# The mean nearest-neighbour distance of Cd3HgSe2S2 (P3m1) as a function of biaxial strain in the (0001) plane

To pin down the biaxial strain in the (0001) plane at which Cd3HgSe2S2 (P3m1) had a mean nearest-neighbour distance of 2.5797 Å, within 0.0010 Å, a series of r2SCAN runs was made in GPAW 26.7.0. Only a fixed set of settings was available for the simulations: -1, 0, +1 and +2 %.

The first run, at 0 %, gave 2.5880 Å. The value so far was too high. Since stretching a crystal usually moves its atoms apart, the next run used −1 %, which gave 2.5791 Å. The value was within the tolerance of the target, which ended the search after two runs. An interpolation between the runs put the exact value of 2.5797 Å at about −0.93 %.